### Biaxial strain in the (001) plane required for a given in-plane stress of ScInN2 (P-4m2)

Target: an in-plane stress of 0.631 GPa for ScInN2 (P-4m2), within 0.100 GPa. Variable: biaxial strain in the (001) plane. Method: PBEsol in Quantum ESPRESSO. Only the settings -1, -0.5, +0.5 and +1 % are accessible to the calculations.

A first calculation at -1 % gives -1.337 GPa. -0.5 % is chosen next because the value so far is too low and more stretching needs more tensile stress. It gives -0.649 GPa.

The last two runs define a straight line that meets the target at about +0.43 %. At +0.5 %, the nearest setting available, the result is 0.619 GPa. With this result inside the tolerance of the target, the search is complete.